# Using the pressure to reach a target density for CsPbI3 (cubic perovskite)

Here we want to know what pressure brings the density of CsPbI3 (cubic perovskite) to 5.16 g/cm³, within a tolerance of 0.05 g/cm³. Each step is a calculation with PBEsol+D3(BJ) using VASP. For this question, the allowed settings are 0, 2, 4 and 6 GPa. A run at any other setting is not possible.

To begin, a run at 6 GPa yields 6.25 g/cm³. So far the value is too high. Since pressure raises the density, the next setting should lie on the side this points to, so we try 4 GPa. It gives 5.96 g/cm³. From the last two runs, a linear estimate puts the target at roughly −1.5 GPa. We take 0 GPa, the nearest available setting, and obtain 5.17 g/cm³. That is within the tolerance, so 0 GPa is the answer, with 5.17 g/cm³ after three runs.

All of the runs discussed so far are collected in the following table, from first to last.

```
pressure (GPa),density (g/cm³)
6,6.25
4,5.96
0,5.17
```